### A target longitudinal speed of sound among crystals of space group Cm

We're looking through 10 crystals of space group Cm for a longitudinal speed of sound of 5.0 km/s, with a tolerance of 0.1 km/s. The longitudinal speed of sound of each candidate is calculated with LDA in CP2K as we go.

So we start from what earlier calculations give for the mean nearest-neighbour distance of each candidate:

```
candidate    mean nearest-neighbour distance (Å)
Ge2SnS3                                     2.53
GaInAsN                                     2.13
GeSn2TeSe3                                  2.77
Si6GeSn                                     2.36
Sb4TeSe5                                    2.83
Al2InSb2As                                  2.55
Ni3Sn2Bi2                                   2.59
AlIn3SbAsP2                                 2.49
Al2GaSb2As                                  2.51
Sc2GaInS6                                   2.38
```

So for crystals of space group Cm, earlier results say the mean nearest-neighbour distance and the longitudinal speed of sound mostly move in opposite directions. A larger mean nearest-neighbour distance tends to mean a lower longitudinal speed of sound, and we pick on that basis.

1. We start with AlIn3SbAsP2, whose longitudinal speed of sound comes out as 4.6 km/s.
2. Below the target. Next is Sc2GaInS6, whose mean nearest-neighbour distance is smaller at 2.38 Å, giving 4.9 km/s.

Here we have it: this crystal is the one we wanted.